Task: among 14 crystals of space group R32, find one with a band gap of 1.9 eV ± 0.2 eV. Each candidate is calculated separately with PBE in Quantum ESPRESSO 7.5. The mean atomic mass of each candidate, known beforehand, is listed below.

| candidate | mean atomic mass (u) |
|---|---|
| SrSc2SnO6 | 39.2 |
| HfTi2PbO6 | 57.7 |
| CaSc2NbO6 | 31.9 |
| Sc5InN6 | 35.3 |
| NaLiNb2O6 | 31.2 |
| NaLiNb2S6 | 40.8 |
| BaHfTi2O6 | 50.8 |
| BaLaSn2O6 | 61.0 |
| GaInS3 | 56.1 |
| Mg2SiCO6 | 18.5 |
| SrTiAl2O6 | 28.5 |
| NaLiNb2Se6 | 69.0 |
| SiO2 | 20.0 |
| KBe2BH2O3 | 13.1 |

The mean atomic mass serves as a guide here, since earlier results for crystals of space group R32 show that a higher mean atomic mass mostly comes with a smaller band gap.

1. We start with BaHfTi2O6 and obtain 0.0 eV.
2. Too low, so next comes a crystal with a lower mean atomic mass: Sc5InN6, at 35.3 u. It gives 1.2 eV.
3. From the last two results, a linear estimate puts the target near a mean atomic mass of 26.3 u. The next candidate is therefore SrTiAl2O6, with 28.5 u. It gives 1.9 eV.

This crystal matches the target value 1.9 eV, so the search stops after three runs.